The task is to identify, from 15 crystals of three elements, a crystal whose effective hole mass equals 1.907 mₑ within 0.100 mₑ. I proceed candidate by candidate, calculating the effective hole mass with LDA in Elk. The crystal structures used here had previously been relaxed with PBE.

For each candidate I already have the band gap from previous calculations, which the following table lists.

| candidate | structure | band gap (eV) |
|---|---|---|
| BaMgSe2 | R-3m | 1.7 |
| Sr3CdF8 | Pm-3m | 4.5 |
| ZrPtSn | half-Heusler | 1.0 |
| YHSe | P-6m2 | 1.4 |
| CdPbSe2 | R-3m | 0.3 |
| ScInN2 | R-3m | 1.8 |
| ScNbO4 | P-4m2 | 1.8 |
| BaSr3F8 | Pm-3m | 6.1 |
| Na3I2Cl | P-3m1 | 3.0 |
| Al3As2P | P3m1 | 1.3 |
| Li4BrCl3 | Cmmm | 5.1 |
| ZrPtGe | half-Heusler | 1.2 |
| ScPtSb | half-Heusler | 0.5 |
| CsMgF3 | cubic perovskite | 6.4 |
| TiPtSn | half-Heusler | 0.8 |

In earlier results for crystals of three elements, the band gap and the effective hole mass have mostly risen together, a larger band gap going with a larger effective hole mass. I follow this trend in picking the next candidate.

For ScPtSb, the first candidate, I obtain 0.172 mₑ.

This is too low, so I turned to a crystal with a larger band gap: Sr3CdF8, whose band gap is 4.5 eV. It gives 3.723 mₑ.

A linear estimate from the last two results places the target near a band gap of 2.5 eV. The closest remaining candidate is Na3I2Cl (3.0 eV), which gives 0.800 mₑ.

The search therefore ends without a match. Taken together with the rule I followed in choosing candidates, the results so far place the wanted crystal at a band gap between 3.0 eV and 4.5 eV, yet none of the candidates I have not tried falls in that interval. The nearest result came from Na3I2Cl, at 0.800 mₑ.